### Adjusting strain along [1-100] under uniaxial stress to reach a target band gap for Al6GaP7 (R3m)

The question is which strain along [1-100] under uniaxial stress brings the band gap of Al6GaP7 (R3m) to 1.235 eV, within 0.007 eV. It is answered by PBEsol calculations carried out with Quantum ESPRESSO. Runs are available at 0, +1, +2 and +3 % and at no intermediate or further settings.

The run at 0 % is the first and gives 1.376 eV. With the first run at the edge of the range giving too high a value, the search could only move in one direction. +2 % was therefore used next and gave 1.289 eV. A straight line through the last two runs reaches the target at about +3.2 %. The nearest available setting is +3 %, which gives 1.239 eV. This meets the target within the tolerance. The search stops here, with three runs made in total.

For reference, the runs described above are collected in the table below in the order in which they were made.

| strain (%) | band gap (eV) |
|---|---|
| 0 | 1.376 |
| 2 | 1.289 |
| 3 | 1.239 |